This search covers 15 films that contain aluminium. The target is an electron affinity of 2.86 eV, within 0.05 eV. HSE06@PBE calculations in GPAW 26.7.0 are run for one candidate at a time. The atomic positions and cell shapes were taken from a prior r2SCAN relaxation.

The band gap of each candidate is known from earlier calculations. The values are listed below.

```
candidate        crystal structure    film  band gap (eV)
AlBPN(11-20)                  P3m1   7.9 Å          2.505
AlGa2Sb3(100)                I-4m2   8.8 Å          1.212
Al2SbP(11-20)                 P3m1   6.1 Å          1.197
AlGa4As5(100)                 Imm2   4.0 Å          2.350
AlN(110)               zinc blende   6.2 Å          3.782
AlGa3As3P(010)                  Cm   9.9 Å          1.453
AlInAsP(100)                Pmn2_1   8.2 Å          2.059
NbAlO4(001)                   C2/m  12.3 Å          5.324
AlInP2(100)                  P-4m2  10.0 Å          1.620
AlGa2Sb2As(100)               Imm2   4.3 Å          1.416
Al2GaAs3(11-20)               P3m1   8.0 Å          1.795
AlAs(10-10)               wurtzite  10.5 Å          2.281
AlGaSbAs(11-20)               P3m1   8.4 Å          1.590
YAl2N3(100)                 P2_1/m  11.1 Å          0.731
AlGa2InP4(010)                  Cm   3.9 Å          2.762
```

Within films that contain aluminium, the band gaps and electron affinities from earlier results mostly move in opposite directions. A larger band gap thus points to a smaller electron affinity. This guides which candidate is tried next. The first candidate is Al2GaAs3(11-20). Its electron affinity comes out as 3.84 eV. The value is above the target. The next candidate needs a larger band gap. AlN(110) has 3.782 eV and gives 2.86 eV. The tolerance is met by this crystal. The search took two runs in total.